## Crystals of space group Cm with a target minimum optical phonon frequency: a computational search

To identify which of 12 crystals of space group Cm has a minimum optical phonon frequency of 122 cm⁻¹ within 4 cm⁻¹, we compute the minimum optical phonon frequency of individual candidates sequentially with PET-OMat-S+D3(BJ) in UPET. The mean atomic mass of each candidate, already known, is listed below.

| candidate | mean atomic mass (u) |
|---|---|
| Zn2Hg3Te4Se | 132.2 |
| Hf2SnSe3S3 | 89.9 |
| TiPtSnSe6 | 92.8 |
| GeSnSb4Te8 | 121.4 |
| AlGaB2N4 | 21.8 |
| ZrHf3Se3S5 | 85.3 |
| BiSb3Te4Se2 | 124.3 |
| Hf3SeS5 | 86.1 |
| Al2Ga5InAs8 | 69.8 |
| Ga3InSe4 | 80.0 |
| YSc2In3N6 | 50.6 |
| Sc2Bi2Te3Se3 | 112.8 |

Among crystals of space group Cm, previous calculations indicate that a higher mean atomic mass generally accompanies a lower minimum optical phonon frequency, and the selection is made accordingly. Calculation of the minimum optical phonon frequency of AlGaB2N4, the first candidate, gives 188 cm⁻¹. The result being too high, the search proceeds to Al2Ga5InAs8, whose mean atomic mass of 69.8 u is higher. It returns 36 cm⁻¹. A straight line through the last two results places the target at a mean atomic mass of about 42.6 u. Among the remaining candidates, YSc2In3N6 (50.6 u) comes closest and gives 108 cm⁻¹. We report a negative outcome for this search. The available results, together with the rule used to guide it, place the mean atomic mass of the wanted crystal between 21.8 u and 50.6 u. No candidate that remains untested falls in this window. Among the crystals evaluated, YSc2In3N6 came closest, with 108 cm⁻¹.